This search covers 14 crystals of three elements. The goal is a bulk modulus of 238.2 GPa within 8.0 GPa, and we calculate candidates one at a time using PET-MAD-S 1.6 in UPET.

For each candidate, the mean nearest-neighbour distance from earlier calculations is as follows.

| candidate | structure | mean nearest-neighbour distance (Å) |
|---|---|---|
| Al6As5P | Cm | 2.432 |
| CsZnF3 | cubic perovskite | 2.281 |
| GaInSb2 | P3m1 | 2.706 |
| Si3PbC4 | Amm2 | 1.930 |
| YAlN2 | R-3m | 2.204 |
| Zn5Te4Se | I-4 | 2.559 |
| SnSiO4 | Cmmm | 1.835 |
| SrHgF3 | R3c | 2.431 |
| B5P2N3 | R3m | 1.648 |
| ZnHg2Te3 | I-4m2 | 2.751 |
| KNa3Ga6 | I4mm | 2.781 |
| Ti5SiN8 | R-3m | 1.948 |
| ZrTaSi2 | R-3m | 2.589 |
| MgHgS2 | R3m | 2.485 |

Past results for crystals of three elements point the way: a larger mean nearest-neighbour distance has mostly come with a lower bulk modulus, and the choice follows from that.

Our first calculation is for Al6As5P and gives 69.6 GPa.

That is too low, so a crystal with a smaller mean nearest-neighbour distance is next: B5P2N3, whose mean nearest-neighbour distance is 1.648 Å. It gives 238.8 GPa.

This is the crystal we were looking for, so the search stops here.